**Identifying, among crystals of three elements, a crystal with the required effective electron mass**

Calculations with VASP 6.6.1, using PBE, are performed candidate by candidate in order to find which of 12 crystals of three elements has an effective electron mass of 0.727 mₑ, within 0.020 mₑ.

The table below lists the minimum direct gap of each candidate, taken from calculations carried out previously.

| candidate | structure | minimum direct gap (eV) |
|---|---|---|
| Li3PSe4 | I-42m | 1.871 |
| Tl3SbS3 | R3m | 1.612 |
| BaCO3 | Pnma | 4.314 |
| ZnIn2O4 | spinel | 1.172 |
| Li2GeO3 | Cmc2_1 | 3.707 |
| Zn7SeS6 | R3m | 1.460 |
| K2WO4 | spinel | 4.872 |
| Al6AsP5 | P3m1 | 1.936 |
| Ca2PbBr6 | P-3m1 | 3.401 |
| YAl2N3 | P-3m1 | 1.466 |
| Ga2CdO4 | spinel | 1.681 |
| Cd5PbSe6 | P3m1 | 0.814 |

Earlier results for crystals of three elements show that those with a larger minimum direct gap mostly have a larger effective electron mass, and this guides the choice of candidate. For Tl3SbS3, the first crystal calculated, the effective electron mass is 0.371 mₑ. Being too low, the result points towards a larger minimum direct gap. The choice falls on Ca2PbBr6 (3.401 eV), which gives 0.727 mₑ. The target of 0.727 mₑ is matched to within the tolerance, and the search among the crystals stops here.